For HfTi4N5 (Immm), the question is at which pressure the volume per atom reaches 9.56 Å³, within 0.03 Å³. Calculations with PBE in VASP answer it one run at a time. Only the following settings can be computed: 0, 4, 8, 12 and 16 GPa.

Starting at 0 GPa, the calculation returns 10.07 Å³.

It is known that pressure lowers the volume per atom. Because the result obtained so far is too high, the next run uses 8 GPa, and it yields 9.79 Å³.

The last two points, joined by a straight line, suggest about 14.6 GPa. So the next run is at 16 GPa, the nearest setting, with a result of 9.55 Å³.

This result is within the tolerance, which brings the search to an end.